### MoTeSe (R3m): matching a target density by adjusting the biaxial strain in the (0001) plane

Using GPAW 26.7.0 with PBE+D3(BJ), we search for the biaxial strain in the (0001) plane at which MoTeSe (R3m) has a density of 7.437 g/cm³, to within 0.010 g/cm³. Runs can be done at 0, +1, +2 and +3 %, but not at any setting in between or beyond.

The first run, at 0 %, gives 7.739 g/cm³.

So far the value is too high. Since stretching a crystal usually lowers its density, the next setting to try is +1 %, which gives 7.635 g/cm³.

Drawing a straight line through the last two points puts the target near +2.9 %, so we run at +3 %, the closest setting available, and get 7.440 g/cm³.

That falls close enough to 7.437 g/cm³, and the search is done.